Among 12 crystals that contain arsenic, one with a transverse speed of sound of 3.27 km/s, within 0.07 km/s, was sought. Candidates were calculated one after another with PET-MAD-S 1.6, using UPET 0.3.1. The mean atomic mass was already known for each candidate and is listed below.

```
candidate,structure,mean atomic mass (u)
ZnCdAsI,R3m,95
Ga6Sb3As2P,Cm,80
MgSnAsP,I2_12_12_1,62
Al2GaAs3,P3m1,58
ZnSnAs2,P3m1,83
Al2SbAs,R3m,63
Ga5As4P,Imm2,68
NbMoAs4,Cm,81
GaIn5SbAs5,P3m1,95
GaIn2Sb2As,Imm2,103
PdPtSbAs,P3m1,125
Ca2As,I4/mmm,52
```

In earlier results for crystals that contain arsenic, those with a higher mean atomic mass tended to have a lower transverse speed of sound. Candidates were chosen with this in mind.

The calculation for GaIn2Sb2As, the starting candidate, gave 1.84 km/s. The result was too low, so a crystal with a lower mean atomic mass was taken next: Ca2As, whose mean atomic mass is 52 u. It gave 3.23 km/s. This crystal matched the target of 3.27 km/s, and the search was ended after two runs.